The question in this section is which of 15 crystals that contain zinc has a formation energy of −0.6119 eV/atom, to within 0.0700 eV/atom. The formation energy was calculated one candidate at a time with PBEsol in Quantum ESPRESSO 7.5. The table below gives the mean atomic mass of every candidate, which was known beforehand.

```
candidate           structure  mean atomic mass (u)
ZnCd4Se3S2               Imm2                 81.61
Zn4CdO5                 I-4m2                 45.39
Zn3Sb2                  Pn-3m                 87.93
Zn3WN4                 Pmn2_1                 54.50
InGaZnO4                 Imma                 44.85
NaZn2             cubic Laves                 51.25
Zn4CdTe5                  R3m                101.19
Mg5ZnS6                  Cmmm                 31.61
MgZn2CdSi2O8               C2                 32.26
Zn4Cd2Hg2P4Br3Cl         Fmm2                 80.41
ZnRh2O4                spinel                 47.89
ZnSnO3                    R3c                 46.42
Zn4SiGe2SnN8               P1                 41.60
La3Zn              Cu3Au type                120.53
HfTiZn2Cu4Se8              C2                 77.69
```

Among crystals that contain zinc, previous results show that the formation energy is mostly higher where the mean atomic mass is higher, so the choice was guided by the mean atomic mass. For the first candidate, ZnSnO3, the formation energy is −1.6099 eV/atom. The result falls short of the target, so Zn4Cd2Hg2P4Br3Cl was chosen for its higher mean atomic mass (80.41 u). It gives −0.3859 eV/atom. A linear estimate based on the last two results suggests a mean atomic mass of about 74.13 u. Of the remaining crystals, HfTiZn2Cu4Se8 (77.69 u) lies nearest to this, and its result is −0.5610 eV/atom. This lies close enough to the target of −0.6119 eV/atom, so the search ended with this crystal after three runs.